Calculations with LDA in VASP 6.6.1 were used to establish at which strain along [0001] under uniaxial stress the extinction coefficient at 589 nm of Mg4ZnHgAs4 (P3m1) comes to 1.335, with a tolerance of 0.010. No settings other than -4.5, -3, -1.5 and 0 % are accessible in the calculations.

The search was started at 0 %, where a value of 1.520 was obtained. A value that was too high was obtained with the first run, which used an extreme setting. Settings on one side only are left to be tried. -3 % was run next and yielded 1.383. Joining the last two results by a straight line puts the target at roughly -4.1 %. At -4.5 %, the nearest available setting, the result was 1.329. This is within the tolerance of the target, and the search was ended after three runs.

For reference, the runs described above are tabulated below in order of execution.

```
strain (%)  extinction coefficient at 589 nm
0                                      1.520
-3                                     1.383
-4.5                                   1.329
```